Out of 10 crystals of space group P-6, which one has a longitudinal speed of sound of 6.47 km/s (within 0.10 km/s)? To find out, we calculated the longitudinal speed of sound for the candidates one after the other, using PET-MAD-S 1.6 in UPET 0.3.1. Earlier calculations give us the mean nearest-neighbour distance of each candidate, listed in the following table.

| candidate | mean nearest-neighbour distance (Å) |
|---|---|
| Ca3Ag3SbP2 | 2.8141 |
| Ca3Ag3As2P | 2.7995 |
| Ta5VN6 | 2.0648 |
| Hf3Rh3SiGe2 | 2.5620 |
| Ta2NbN3 | 2.0734 |
| Ca3Ag3AsP2 | 2.7789 |
| GaPt6SiGe | 2.4803 |
| Ca3Ag3BiP2 | 2.8287 |
| TaNb2V3N6 | 1.9674 |
| Ta2NbV3N6 | 1.9708 |

To pick candidates, we used a trend from earlier results for crystals of space group P-6. There, a larger mean nearest-neighbour distance mostly comes with a lower longitudinal speed of sound.

The first candidate is Ta2NbV3N6, and its longitudinal speed of sound comes out as 7.88 km/s. This is higher than we want, so we went to GaPt6SiGe, whose mean nearest-neighbour distance of 2.4803 Å is larger. We get 3.72 km/s. From a straight line through the last two results, the target lies at a mean nearest-neighbour distance of about 2.1435 Å. The nearest candidate left is Ta2NbN3, with 2.0734 Å, giving 6.43 km/s. This matches 6.47 km/s within the tolerance, so the search is over.